For TaW3S8 (Pmm2), the biaxial strain in the (010) plane is sought at which the volume per atom equals 18.0 Å³ to within 0.1 Å³. The runs were made in VASP 6.6.1 with r2SCAN+D3(BJ). For this question, results can be obtained at -1, 0, +1 and +2 % only.

A first run was made at 0 %, giving 18.3 Å³.

The value obtained so far is too high. Since stretching a crystal usually gives it more volume, the next run is made with -1 %, which gives 18.0 Å³. The result lies within the tolerance of the target, and no further runs are made. In total, two runs were required.